## A target minimum direct gap among crystals of space group P-3m1

We want a crystal with a minimum direct gap of 3.8 eV, to within 0.2 eV, from a list of 10 crystals of space group P-3m1. The calculations, with HSEsol in VASP, go one candidate at a time. These calculations start from structures that had already been relaxed, using PBEsol rather than the method applied here.

We already know the mean atomic mass of all candidates. The table lists it.

| candidate | mean atomic mass (u) |
|---|---|
| YScAl2O6 | 28.4 |
| BaCd2P2 | 84.8 |
| YIn2BiO6 | 62.4 |
| GaInCu2O4 | 47.0 |
| Y2O3 | 45.2 |
| LaYO3 | 55.2 |
| Pb3Te2Se | 159.3 |
| La2SO2 | 68.4 |
| ScIn2BiO6 | 58.0 |
| K2TiF6 | 26.7 |

The choice of candidates is guided by what earlier results show for crystals of space group P-3m1: a higher mean atomic mass usually comes with a smaller minimum direct gap.

The calculation for Pb3Te2Se, the first candidate, gives 0.9 eV.

To bring the value up toward the target, we take La2SO2, with a lower mean atomic mass of 68.4 u. Its result is 4.4 eV.

Joining the last two results with a straight line points to a mean atomic mass near 84.0 u. The closest remaining candidate is BaCd2P2, at 84.8 u, which yields 1.6 eV.

No crystal turns up at the end of this search. What the calculations have shown, combined with the rule used to pick candidates, is that the right mean atomic mass should fall between 68.4 u and 84.8 u. None of the candidates still untested has a value in that interval. Among the three runs carried out, La2SO2 came nearest, at 4.4 eV.